### Finding the biaxial strain in the (001) plane that gives GeSnO4 (P2_1/c) a chosen strain normal to the plane

We look for the biaxial strain in the (001) plane at which GeSnO4 (P2_1/c) has a strain normal to the plane of 0.5 %, within 0.1 %, using rigid-ion Morse in LAMMPS. Only the settings -1.6, -0.8, +0.8 and +1.6 % are available for runs.

We start at +0.8 % and obtain -0.5 %.

The current result is too low. We know that a crystal that is stretched in a plane usually gets thinner across it, so we move to -0.8 %, and the value there is 0.5 %.

This meets the target of 0.5 % within the tolerance, so no further runs are needed. In total the search took two runs.